Adjusting strain along [010] under uniaxial stress to reach a chosen mean nearest-neighbour distance in Si2GeSnO8 (Pmmm)

Aim: find the strain along [010] under uniaxial stress at which the mean nearest-neighbour distance of Si2GeSnO8 (Pmmm) reaches 1.838 Å, within 0.001 Å. Calculations with AM05 in VASP 6.6.1 answer this. Runs are possible only at 0, +0.5, +1 and +1.5 %.

The first run, at +1 %, gives 1.834 Å. Result so far: too low. From physics, stretching a crystal usually moves its atoms apart. The search therefore continues with +1.5 %, which gives 1.837 Å. This matches 1.838 Å within the tolerance. The search stops after two runs.